**Searching among crystals of four elements for a chosen maximum zone-centre phonon frequency without LO shift**

Among 12 crystals of four elements, the aim is to find one with a maximum zone-centre phonon frequency without LO shift of 205.99 cm⁻¹, within 20.00 cm⁻¹. The maximum zone-centre phonon frequency without LO shift is calculated with PET-OMat-S in UPET, one candidate at a time.

The table below lists the mean nearest-neighbour distance for each candidate. These values come from earlier calculations.

| candidate | structure | mean nearest-neighbour distance (Å) |
|---|---|---|
| Ti2AlMoC2 | P6_3mc | 2.221 |
| KLaCr2O6 | P4/mmm | 2.079 |
| In4NiAuSn4 | C2 | 2.739 |
| Al2Ga3SbN6 | Cm | 1.951 |
| Mg2CdSn2S5 | I4/mmm | 2.649 |
| Ti2TaNbW4 | P2/m | 2.754 |
| ZnGaInTe4 | I-4 | 2.708 |
| BaV2PbO6 | P-6m2 | 2.141 |
| MnCoPdPt | Pmmm | 2.685 |
| Hf2WSiO8 | Imm2 | 1.922 |
| Hf2FeAgO6 | R3 | 2.073 |
| BaHfPCl | R3m | 2.768 |

In crystals of four elements, the maximum zone-centre phonon frequency without LO shift and the mean nearest-neighbour distance have mostly varied in opposite directions in earlier results. The search relies on this tendency when choosing candidates.

The search starts with In4NiAuSn4, which gives 173.76 cm⁻¹.

The result is below the target. Moving to a smaller mean nearest-neighbour distance leads to ZnGaInTe4, whose mean nearest-neighbour distance is 2.708 Å. The calculation gives 197.87 cm⁻¹.

This crystal meets the target of 205.99 cm⁻¹ within the tolerance. Two runs were needed in total.